Calculations with r2SCAN, performed in VASP, are used to locate the share of As replaced by Si at which As2Se3 (sheet) has a maximum gap near the Fermi level of 0.610 eV, within 0.006 eV. Within this study, a crystal can be computed at 0, 6.25, 12.5 and 25 % only.

At 25 %, the starting point, the calculation returns 0.457 eV. Since the first run already used an extreme setting and its result came out too low, there was no choice about the direction of the next step. That step was 6.25 %, with a result of 0.610 eV. This meets the target within the tolerance, and two runs were needed in all.